The target is a lattice parameter c of 11.42 Å for Ge4Te3Se (Pm), with a tolerance of 0.04 Å. We vary the share of Te replaced by S and compute each setting with PBEsol in GPAW. We restrict the calculations to the settings 0, 33.3, 66.7, 83.3 and 100 %, since the setup admits no others.

The first run, at 83.3 %, gives 11.12 Å. This is too low, and one run does not show which way to go, so we make a second run at 100 %. It gives 10.83 Å. Drawing a straight line through the last two results, we expect the target at about 66 %. The run at 66.7 %, the nearest setting, yields 11.30 Å. The value moves toward the target but falls short, so we go further, to 0 %, and obtain 11.72 Å. A straight line through the two latest runs points to about 48 %. The closest available setting, 33.3 %, returns 11.42 Å. The value falls within the tolerance. We stop the search.